The question is at which share of In replaced by Pb the lattice parameter c of In4As3P (Amm2) reaches 12.18 Å, within 0.01 Å. We answer it with PBEsol calculations in VASP. Only 0, 6.25, 12.5 and 25 % are possible settings for a run here.

Run one, at 25 %: 12.31 Å. The first run used an end of the available range and gave a value above the target. Only settings on one side remain, so 6.25 % is run next. It gives 12.13 Å.

A straight line through the last two runs reaches the target at about 11.5 %. The nearest available setting is 12.5 %, and it gives 12.18 Å. That is inside the tolerance. No further runs are needed.

For reference, the table collects all runs from above in the order they were carried out.

| share replaced (%) | c (Å) |
|---|---|
| 25 | 12.31 |
| 6.25 | 12.13 |
| 12.5 | 12.18 |